At which biaxial strain in the (0001) plane does the in-plane stress of GaBP2 (R3m) come to -1.7 GPa, within 0.4 GPa? We find out with PBE in Quantum ESPRESSO 7.5. We can run the calculation only at -1.6, -0.8, +0.8 and +1.6 %.

The first run, at +0.8 %, gives 1.8 GPa. Our current result is too high. Because more stretching needs more tensile stress, we choose -1.6 % next. That run gives -3.9 GPa.

We draw a straight line through the last two results. It hits the target near -0.67 %. We run at -0.8 %, the closest setting, and get -1.9 GPa. At -0.8 % we get -1.9 GPa. That meets the target, after three runs in total.

The table lists every run above in the order it was made.

| strain (%) | in-plane stress (GPa) |
|---|---|
| 0.8 | 1.8 |
| -1.6 | -3.9 |
| -0.8 | -1.9 |